We determine the biaxial strain in the (0001) plane at which the density of LaCo5 (P6/mmm) reaches 8.45 g/cm³ to within 0.02 g/cm³, using PBE calculations performed with VASP. Calculations could be carried out only at -2, -1, 0, +1 and +2 %.

The first run, at 0 %, gives 8.28 g/cm³. The current value is too low. As stretching a crystal usually lowers its density, the appropriate next setting is −1 %, for which the calculation returned 8.37 g/cm³. A linear estimate from the last two runs gives about −1.9 %. The nearest setting that can be used is −2 %, yielding 8.46 g/cm³. With this result inside the tolerance, the search is complete after three runs in total.